# Finding the share of Ge replaced by Hf that gives GeO2 (rutile) a chosen longitudinal speed of sound

At which share of Ge replaced by Hf does the longitudinal speed of sound of GeO2 (rutile) reach 6.689 km/s, within 0.080 km/s? Calculations with PBEsol in VASP answer this. For this question the available settings are 0, 25, 50 and 75 %. No other values can be computed.

The search starts at 75 %, with a result of 6.446 km/s. A result below the target from the first run, made at an extreme setting, leaves only one side of the range to explore. The search therefore moves to 25 %, where the value is 7.256 km/s. Drawing a straight line through the two latest points puts the target at roughly 60 %. At 50 %, the nearest available setting, the result is 6.678 km/s. This is within the tolerance of the target, so the search ends after three runs.